The target is a c-axis lattice thermal conductivity at 300 K of 132 W/(m K) for GeSiC2 (R3m), with a tolerance of 2 W/(m K). Runs with PET-OMAD-S+D3(BJ) in UPET are made at different values of the biaxial strain in the (0001) plane until it is met. Calculations are available only at 0, +1, +2 and +3 %.

The search begins at +1 %, which yields 122 W/(m K). This value is too low. One run does not show which way to move, so a second run is made at 0 %. It gives 132 W/(m K). The target of 132 W/(m K) is thus met within the tolerance. The search ends after two runs.